MgPb2TeSe2 (P-3m1): the strain along [0001] under uniaxial stress needed for a target band gap

For MgPb2TeSe2 (P-3m1), the strain along [0001] under uniaxial stress is sought that brings the band gap to 0.30 eV, within 0.01 eV, using LDA calculations in FLEUR MaX-R8.1. Before these calculations, all structures had been relaxed with PBEsol. Only the settings 0, +0.8, +1.6 and +2.4 % can be computed.

The first run, at 0 %, gives 0.35 eV.

Starting from an end of the range gave a value that was too high. All remaining settings lie on one side, and +0.8 % is next. The result is 0.30 eV.

This is within the tolerance, so the search ends.